Using the unnamed code and PBEsol, we search for the pressure at which Ta3Nb3C2N4 (Cm) reaches a mean nearest-neighbour distance of 2.171 Å within 0.001 Å. Calculations are available only at the following settings: 0, 2.5, 5 and 7.5 GPa.

The first run, at 5 GPa, gives 2.176 Å. So far the result is too high. We know that pressure usually brings the atoms closer together. Following that, the next run uses 7.5 GPa and yields 2.172 Å. Since this result is within the tolerance of the target, no further run is needed.